### Finding the strain along [001] under uniaxial stress at which ScAlInN3 (Imm2) reaches a set volume per atom

This search looks for the strain along [001] under uniaxial stress at which the volume per atom of ScAlInN3 (Imm2) equals 11.11 Å³ within 0.01 Å³. Each run is a PBE calculation in CP2K 2026.2. The available settings are -1.5, -1, -0.5 and 0 %. I cannot run the calculation at any other value.

At −1.5 %, the first calculation yields 11.05 Å³.
The value so far is too low. Since stretching a crystal usually gives it more volume, I moved to −1 %, which gave 11.08 Å³.
A straight line through the last two runs reaches the target at about −0.50 %. The nearest available setting is −0.5 %, which gives 11.11 Å³.
With that, the target is met and no further runs are needed.